Among 12 crystals of space group Fm-3m that contain oxygen, a crystal with a Young's modulus of 66.2 GPa (tolerance 8.0 GPa) is sought. Candidates are calculated one after the other with SevenNet-0 using SevenNet.

In the following table, the formation energy known from earlier calculations is shown for each candidate.

```
candidate  formation energy (eV/atom)
Ba2HfTaO6                       -3.14
Ba6SnPbO2                       -1.45
ScPb2SbO6                       -1.89
K2NbSbO6                        -2.03
TiRuPb2O6                       -1.64
Ba2LiRuO6                       -1.91
Sr6SnPbO2                       -1.52
SrHf2PbO6                       -2.99
Ca6SnPbO2                       -1.62
BaCaHf2O6                       -3.35
Ti2SnPbO6                       -2.27
Ba2TaSnO6                       -2.60
```

Earlier results for crystals of space group Fm-3m that contain oxygen show that a higher formation energy mostly goes with a lower Young's modulus. This is used to guide the choice of candidates.

The search is begun with BaCaHf2O6, for which 244.0 GPa is obtained. The value exceeds the target. Next, ScPb2SbO6 is chosen for its higher formation energy (-1.89 eV/atom), and 190.2 GPa is obtained. Since the result is too high, a higher formation energy is required. The candidate Ba6SnPbO2 (-1.45 eV/atom) gives 42.2 GPa. A straight line through the last two results puts the target at a formation energy of about -1.52 eV/atom. Of the remaining candidates, Sr6SnPbO2 comes nearest (-1.52 eV/atom) and gives 52.4 GPa. As the value lies below the target, TiRuPb2O6 is selected, having a lower formation energy of -1.64 eV/atom. It gives 110.9 GPa. A straight line through the last two results puts the target at a formation energy of about -1.55 eV/atom. Of the candidates left, Ca6SnPbO2 comes nearest, at -1.62 eV/atom. It gives 70.7 GPa. The target, 66.2 GPa, is met by this crystal, which is therefore the one sought.